The mean nearest-neighbour distance of Si2Ge3 (R3m) is calculated at several values of biaxial strain in the (100) plane with PBEsol in GPAW, until it reaches 2.4186 Å to within 0.0020 Å. Results can only be obtained for -1.5, 0, +1.5 and +3 %.

The search begins at 0 %, which gives 2.4096 Å. At this stage the result is too low. It is known that stretching a crystal usually moves its atoms apart, so the search moved to +1.5 %, which gave 2.4200 Å.

The result is within the tolerance, and no further runs are needed. By interpolation, a value of exactly 2.4186 Å corresponds to about +1.30 %.